We want the share of Zn replaced by Mg at which ZnCdTe2 (P-4m2) has a band gap of 1.241 eV, give or take 0.020 eV, and find it with PBE+rVV10L in VASP. Before these calculations, all structures had been relaxed using PBEsol. The set of possible runs is fixed: 0, 25, 50, 75 and 100 %.

The search begins with a run at 25 %, giving 0.976 eV. That falls short of the target. To find out which way to go, we add a run at 75 %, and it gives 1.250 eV. This meets the target of 1.241 eV within the tolerance, so no further runs are needed.